**A search of crystals of space group P-3m1 for a given density**

Out of 10 crystals of space group P-3m1, I looked for one with a density of 3.28 g/cm³, within 0.20 g/cm³. Each candidate was calculated in turn using PBE in VASP. The following table lists the known mean atomic mass of each candidate.

| candidate | mean atomic mass (u) |
|---|---|
| PdPt2Se6 | 107.82 |
| Li2AlO | 14.22 |
| Cd2As3 | 89.92 |
| Al2B2N | 17.92 |
| NbSn2Te3 | 118.85 |
| Be3B2 | 9.73 |
| Mn2Cl3 | 43.25 |
| LiGe2As3 | 62.83 |
| KPd2Se2I | 89.46 |
| Cu | 63.55 |

Previous results indicate that, for crystals of space group P-3m1, those with a higher mean atomic mass tend to have a higher density as well. I used this to select the candidates. The first candidate is NbSn2Te3, and its density comes out as 6.77 g/cm³. The value is above the target, so the next candidate has a lower mean atomic mass. This is LiGe2As3 (62.83 u), which gives 5.22 g/cm³. Since the result is too high, I moved to Al2B2N, whose mean atomic mass is lower at 17.92 u, and this gives 3.28 g/cm³. As this falls within the tolerance, this crystal is the one sought, and no further crystals were examined.